The aim is to find the pressure at which the lattice parameter a of SrS (rock salt) reaches 6.00 Å, within 0.01 Å. This is determined with PBE calculations in GPAW 26.7.0. Runs are available at 0, 1.5, 3 and 4.5 GPa and at no intermediate or further settings.

The first calculation is done at 0 GPa and gives 6.06 Å. The result so far is too high. Since pressure usually shortens the lattice parameters, the next run used 1.5 GPa, which gave 6.00 Å. This meets the target within the tolerance. The search stops here, with two runs made in total.